We look for the crystal among 11 crystals that contain aluminium whose degree of spin polarisation near the Fermi level is 32.1 %, within 1.0 %, and calculate the degree of spin polarisation near the Fermi level of one candidate at a time with WC in GPAW. Before these calculations, the crystal structures had been relaxed with PBE. The following table gives the known mean atomic mass of all candidates.

| candidate | structure | mean atomic mass (u) |
|---|---|---|
| Mn4AlGaP4 | C2/m | 44 |
| AlCoAg2 | Heusler | 75 |
| La2AlFeO6 | P4/mmm | 46 |
| Al2CoNi2Pt | P4mm | 71 |
| MnAlNi | P6_3/mmc | 47 |
| Mn3Al | Fm-3m | 48 |
| Mn4AlGaB4 | C2/m | 36 |
| Mn4AlGaC4 | C2/m | 36 |
| Al2TlCuO4 | P-6m2 | 48 |
| AlFe2B2 | Cmmm | 32 |
| AlCoAgPt | P4mm | 97 |

The search draws on a trend among crystals that contain aluminium: in earlier results, those with a higher mean atomic mass mostly show a higher degree of spin polarisation near the Fermi level.

The first candidate is La2AlFeO6, and its degree of spin polarisation near the Fermi level is 57.3 %. The value lies above the target, and AlFe2B2, with a lower mean atomic mass of 32 u, comes next. The calculation yields 8.2 %. The value lies below the target, and Mn4AlGaP4, with a higher mean atomic mass of 44 u, comes next. The calculation yields 31.5 %. This crystal fits the target of 32.1 %, and the search concludes after three runs in total.